# The strain along [111] under uniaxial stress at which SrSnO3 (cubic perovskite) attains a prescribed transverse strain

We determine the strain along [111] under uniaxial stress for which the transverse strain of SrSnO3 (cubic perovskite) comes to 0.28 %, within 0.05 %, by a sequence of calculations with PBE in VASP. At settings other than -2, -1, +1 and +2 %, no runs could be done.

The search begins at +2 %, where the result is -0.51 %. It is known that a crystal that is stretched in one direction usually shrinks across it. With the current value too low, the search therefore moves to +1 %, where the result is -0.26 %. By a linear estimate based on the last two runs, the target lies at about -1.2 %. The next run is therefore at -1 %, with the result 0.26 %. The result therefore agrees with the target of 0.28 % within the tolerance, and no further run is needed.